Here we search 10 crystals that contain lead for a band gap of 0.37 eV within 0.06 eV. We run PBE calculations in FLEUR MaX-R8.1, one candidate after the other.

The table below lists the mean atomic mass of each candidate, which is already known.

| candidate | structure | mean atomic mass (u) |
|---|---|---|
| CdNi2Pb | P-6m2 | 109.25 |
| Cs2SnPbCl6 | P4/mmm | 80.44 |
| SnPbTe2 | R-3m | 145.28 |
| InPb3 | Fm-3m | 184.10 |
| ZrSnPb2O6 | Fm-3m | 72.03 |
| LiAg2Pb | Heusler | 107.47 |
| Ba2TiPbO6 | P4/mmm | 62.57 |
| MgPb | R-3m | 115.75 |
| HgPb3Se4 | R-3m | 142.26 |
| Ni3PtSi2Pb2 | Pm | 105.22 |

Among crystals that contain lead, a higher mean atomic mass has mostly gone with a smaller band gap in earlier results. This tells us where to look first. We begin with Cs2SnPbCl6, which gives 1.46 eV. The result is above the target, so the next candidate should have a higher mean atomic mass. We take HgPb3Se4, whose mean atomic mass is 142.26 u, and get 0.40 eV. That is within the tolerance, so this crystal is the one we wanted.